The task is to find, among 12 tellurium vacancies in crystals that contain tellurium, a crystal whose defect formation energy is 1.49 eV within 0.05 eV. We use LDA in CP2K and calculate one candidate after the other.

Earlier calculations give the outward shift of the neighbours of each candidate, listed in the table below.

| candidate | crystal structure | defect | mean outward shift of neighbours (Å) |
|---|---|---|---|
| BiSb3Te6 | R3m | Te vacancy (site 2 of 6), cell of 29 atoms | -0.1 |
| MoTeSe | Cm | Te vacancy (site 4 of 4), cell of 23 atoms | -0.1 |
| Ge2TeS | Pm | Te vacancy, cell of 31 atoms | -0.2 |
| Ga2Tl2Te3Se | Fmm2 | Te vacancy (site 2 of 2), cell of 31 atoms | -0.2 |
| BiSb5Te6Se3 | Cm | Te vacancy (site 5 of 6), cell of 44 atoms | -0.1 |
| NiTe2 | CdI2 type | Te vacancy, cell of 26 atoms | 0.2 |
| CdTe | I-4m2 | Te vacancy, +0.75% biaxial strain in the (001) plane, cell of 31 atoms | -0.1 |
| GaGe2SbTe5 | P3m1 | Te vacancy (next to 3 Ga), cell of 35 atoms | 0.3 |
| Cd2TeSe | P-4m2 | Te vacancy, +2% biaxial strain in the (001) plane, cell of 31 atoms | -0.2 |
| BiSbTe2Se | R3m | Te vacancy (site 2 of 4), cell of 29 atoms | -0.1 |
| MgZn2Cd2Te5 | R3m | Te vacancy (next to 1 Mg and 3 Zn), cell of 29 atoms | -0.3 |
| ScGe2SbTe5 | P3m1 | Te vacancy (next to 6 Ge), cell of 35 atoms | -0.1 |

For tellurium vacancies in crystals that contain tellurium, a larger outward shift of the neighbours mostly goes with a lower defect formation energy, according to earlier results. This helps us decide which candidate to try.

1. Our first run is for the Te vacancy in BiSbTe2Se, which gives 1.61 eV.
2. That is too high, so the next candidate should have a larger outward shift of the neighbours: the Te vacancy in NiTe2, with 0.2 Å. It gives 1.51 eV.

The calculation for the Te vacancy in NiTe2 gives 1.51 eV, which meets the target. We needed two runs.